# Pt (fcc): solving for the isotropic strain at a given pressure

Find the isotropic strain for which the pressure of Pt (fcc) is 81.5 GPa, to within 5.0 GPa. The pressure comes from r2SCAN calculations in the unnamed plane-wave code. The available settings are -5.98, -3.8, -3.6, -2.79, -0.53, +1.23, +1.26 and +4.6 %. There are no runs at any other setting.

First run, at +4.6 %: -25.2 GPa. Current value: too low. The physics says that compressing the lattice raises the pressure, so the next setting is -0.53 %, and it yields 4.5 GPa. That moved toward the target without reaching it. The next run, further on at -2.79 %, gives 29.0 GPa. A straight line through the last two runs reaches the target at about -7.633 %. The nearest available setting is -5.98 %, which gives 82.3 GPa. That is close enough to 81.5 GPa, within the tolerance, so the search ends after four runs.